Finding the biaxial strain in the (0001) plane that gives Zr2HfNb2N5 (R3m) a target volume per atom

The question here is at which biaxial strain in the (0001) plane the volume per atom of Zr2HfNb2N5 (R3m) reaches 11.774 Å³, within 0.020 Å³, and we answer it with MACE-MPA-0 calculations in MACE. Only the settings -1.6, -0.8, 0, +0.8 and +1.6 % are available for runs, so the search is limited to these.

The first run, at 0 %, gives 11.620 Å³. Our current value is too low. Physics points the way here: stretching a crystal usually gives it more volume. Following that, we moved to +1.6 % and obtained 11.780 Å³.

The result is within the tolerance, which completes the search after two runs. Interpolated between the runs, the setting for exactly 11.774 Å³ comes out at about +1.540 %.